The task is to find a crystal with a band gap of 1.020 eV, within 0.200 eV, among 14 crystals that contain tin. Each candidate is calculated separately with GLLB-SC in GPAW. Before these calculations, the structures were relaxed with PBE.

For each candidate, the mean atomic mass is known in advance, as listed below.

| candidate | structure | mean atomic mass (u) |
|---|---|---|
| Si2SnO6 | C2 | 30.10 |
| HfSnC2 | P-4m2 | 80.31 |
| SiGe3Sn2N8 | Pm | 42.53 |
| SnSiO4 | I4_1/amd | 35.13 |
| Rb2SnCl6 | Fm-3m | 55.82 |
| HfSiGeSn3N8 | Pm | 53.39 |
| MgSnPb4Se2S4 | Pm | 104.83 |
| SnF2 | fluorite | 52.24 |
| SiGe4SnN8 | I-4 | 39.24 |
| Sn2Pb2Te2SeS | Pm | 127.26 |
| Si5Sn | P3m1 | 43.19 |
| Ge2Sn2Te3Se | Cm | 105.56 |
| HfSnO4 | P-42_1m | 60.20 |
| SnSiO4 | R-3m | 35.13 |

Among crystals that contain tin, a higher mean atomic mass has in earlier results mostly gone together with a smaller band gap. The search draws on this tendency. We begin with SnSiO4 (I4_1/amd), which gives 4.288 eV. This is too high, so a crystal with a higher mean atomic mass comes next. It is HfSnC2, with a mean atomic mass of 80.31 u, and it gives 1.508 eV. Too high a result points to a crystal with a higher mean atomic mass. The choice is Ge2Sn2Te3Se, with 105.56 u. It yields 0.524 eV. Too low a result points to a crystal with a lower mean atomic mass. The choice is MgSnPb4Se2S4, with 104.83 u. It yields 0.649 eV. The rule that guided the search, together with the results obtained, points to a mean atomic mass between 80.31 u and 104.83 u. No candidate that remains untried has a mean atomic mass in this range. The search therefore ends here without a result. Of the crystals computed, MgSnPb4Se2S4 came closest, with 0.649 eV.